Among 14 crystals that contain aluminium, I look for an effective electron mass of 0.33 mₑ within 0.02 mₑ. Each candidate is calculated in turn with PBEsol in VASP. For each candidate, earlier calculations provide the band gap, which I list below.

| candidate | structure | band gap (eV) |
|---|---|---|
| Al6Sb2As3P | C2 | 0.972 |
| Sc4AlGa2BN8 | P1 | 1.422 |
| AlIn5As3P3 | P3m1 | 0.300 |
| YAlF6 | P4/mmm | 6.539 |
| AlCl3 | ReO3 type | 0.678 |
| Al2B2PN3 | Pm | 1.127 |
| YSc2Al3N6 | Amm2 | 0.810 |
| NaAlSi2O6 | C2/c | 5.330 |
| Y2Sc3Al2InN8 | Pm | 0.651 |
| Al2S3 | R-3c | 2.396 |
| Al4As3N | I-42m | 0.613 |
| Sc5Al3N8 | P-6m2 | 1.208 |
| AlGaIn2Te6 | P1 | 0.593 |
| AlGa2As2P | P1 | 1.189 |

In earlier results for crystals that contain aluminium, candidates with a larger band gap mostly showed a larger effective electron mass. I choose the next candidate accordingly. The first candidate is AlIn5As3P3, for which I obtain 0.03 mₑ. The value lies below the target, so I select Sc4AlGa2BN8, with a larger band gap of 1.422 eV. I find 1.03 mₑ. Drawing a straight line through the two most recent results, I place the target at a band gap of about 0.637 eV. Among those left, Y2Sc3Al2InN8 (0.651 eV) lies nearest and gives 0.33 mₑ. This crystal matches the target of 0.33 mₑ within the tolerance, so it is the one I was looking for. The search took three runs.